Target: a uniaxial stress of -4.6 GPa for VPt (Pmma), within 0.8 GPa. Setting varied: strain along [010] under uniaxial stress. Each run is calculated with r2SCAN in VASP 6.6.1. Runs are available only at the following settings: -1.6, -0.8, +0.8 and +1.6 %.

The initial run is made at +0.8 % and gives 3.7 GPa.

The current value is too high. Since more stretching needs more tensile stress, the next run uses -0.8 %, which gives -4.1 GPa.

This is within the tolerance of the target, and the search ends after two runs.